# Debye temperature across crystals that contain gallium: finding a crystal with a set value

The task is to find, among 10 crystals that contain gallium, a crystal whose Debye temperature is 350.20 K within 20.00 K. Each candidate is computed in turn with PET-MAD-S 1.6 in UPET 0.3.1. The table gives the known mean atomic mass of the candidates.

| candidate | structure | mean atomic mass (u) |
|---|---|---|
| Al7GaP8 | Pm | 31.65 |
| AlGaIn3P5 | Cm | 59.60 |
| AlGaBiSb | Pmm2 | 106.86 |
| Nb3Ga3N8 | Pm | 42.85 |
| GaIn4BN6 | Cm | 51.99 |
| Ga6AsN5 | P31m | 46.94 |
| Y2GaIn3N6 | Cm | 56.34 |
| GaB2P3 | Imm2 | 30.71 |
| Ga2In2Sb3P | R3m | 95.67 |
| YGa4N5 | R-3m | 43.78 |

Here we rely on earlier results for crystals that contain gallium, in which a higher mean atomic mass mostly goes together with a lower Debye temperature.

The first candidate is Nb3Ga3N8, whose Debye temperature comes out as 436.02 K.

To bring the result down, the search picks a crystal with a higher mean atomic mass: Y2GaIn3N6 (56.34 u). It gives 359.21 K.

That result matches the target of 350.20 K, and the search stops after two runs.